To find the share of As replaced by Sb that brings the volume per atom of Ga4As3P (P-43m) to 23.2 Å³ within 0.2 Å³, runs with LAK in VASP are made at several settings. Runs could be performed at 0, 33.3, 66.7 and 100 % and at no other settings.

The first run, at 33.3 %, gives 24.8 Å³.

Too high as it stands, the result leaves the direction open, so the next run is placed at 66.7 %. It gives 26.3 Å³.

On the opposite side, at 0 %, the value becomes 23.2 Å³, the previous step having gone the wrong way.

Since this is within the tolerance of the target value, the search was complete after three runs.

All of the runs just described appear in the table below, arranged in the order they were performed.

```
share replaced (%)  volume per atom (Å³)
33.3                                24.8
66.7                                26.3
0                                   23.2
```